We searched 13 crystals that contain niobium for one with a maximum zone-centre phonon frequency without LO shift of 238 cm⁻¹, within 20 cm⁻¹, calculating the maximum zone-centre phonon frequency without LO shift of each candidate in turn with PET-OMat-S in UPET 0.3.1.

We started from the volume per atom of the candidates, which earlier calculations had already provided, as given below.

| candidate | volume per atom (Å³) |
|---|---|
| NbPtIrW5 (Pmm2) | 16.2 |
| TaNb3C2N2 (Cm) | 13.1 |
| HfNb2C (P6_3/mmc) | 16.3 |
| TiNb3N4 (Imm2) | 10.8 |
| TaNbRu2 (P2/m) | 16.1 |
| TaNbCoRu5 (Pmm2) | 14.4 |
| Ta2NbWMo2 (Cmm2) | 17.0 |
| NbW2Si5Ge (Cm) | 14.3 |
| Nb2CrN3 (P-6m2) | 10.3 |
| Ta2NbC3 (P-6m2) | 13.3 |
| NbAlCoNi (P4mm) | 13.0 |
| NbW2C3 (P6_3/mmc) | 12.6 |
| Ti2NbC2N (I4mm) | 10.5 |

We used a trend seen in earlier results for crystals that contain niobium: a larger volume per atom mostly went with a lower maximum zone-centre phonon frequency without LO shift.

First, NbPtIrW5 was calculated, giving a maximum zone-centre phonon frequency without LO shift of 310 cm⁻¹.

With the result too high, we chose Ta2NbWMo2, whose volume per atom of 17.0 Å³ was larger. Its calculation gave 218 cm⁻¹.

This crystal met the requirement, and no further candidates were checked.